For HfVCN (R3m), a volume per atom of 10.25 Å³ is wanted, with a tolerance of 0.01 Å³. The strain along [1-100] under uniaxial stress is changed from run to run, and the volume per atom is calculated each time with PBEsol in VASP. Runs are restricted to a fixed set of settings, namely -1, 0, +1 and +2 %.

The first run is made at 0 %, and a value of 10.20 Å³ is obtained. The result obtained so far is too low. This can be corrected by using the fact that stretching a crystal usually gives it more volume. On that basis +1 % is chosen, giving 10.25 Å³. At +1 %, 10.25 Å³ is obtained, which is close enough to 10.25 Å³. In total, two runs were needed.